# Crystals of space group P4/mmm screened for a given maximum zone-centre phonon frequency without LO shift

Calculations with PBE in SIESTA were run one candidate at a time to find which of 12 crystals of space group P4/mmm had a maximum zone-centre phonon frequency without LO shift of 742.40 cm⁻¹, within 20.00 cm⁻¹.

Earlier calculations had given the mean nearest-neighbour distance for every candidate. The values were as follows.

| candidate | mean nearest-neighbour distance (Å) |
|---|---|
| TaAlCo2 | 2.533 |
| Sc3AlN4 | 2.139 |
| CuPbO2 | 2.166 |
| AlMo3 | 2.732 |
| Li2MgSn | 2.951 |
| ZnPd | 2.676 |
| Hf2CN | 2.300 |
| SrZnO2 | 2.414 |
| Al2CuRh | 2.602 |
| ZnCuO2 | 2.023 |
| Cu6AsP | 2.576 |
| Sr2HfTaO6 | 2.203 |

For crystals of space group P4/mmm, earlier results had shown that the mean nearest-neighbour distance and the maximum zone-centre phonon frequency without LO shift mostly moved in opposite directions, with a larger mean nearest-neighbour distance giving a lower maximum zone-centre phonon frequency without LO shift. We relied on this when choosing. The first candidate was Li2MgSn, whose maximum zone-centre phonon frequency without LO shift came out at 348.21 cm⁻¹. The result was below the target, and we moved to a smaller mean nearest-neighbour distance with SrZnO2 (2.414 Å), which gave 470.18 cm⁻¹. Since the value was too low, the next candidate had a smaller mean nearest-neighbour distance. This was Sc3AlN4, with a mean nearest-neighbour distance of 2.139 Å, and it gave 731.36 cm⁻¹. This was the crystal we had been looking for, and the search ended there.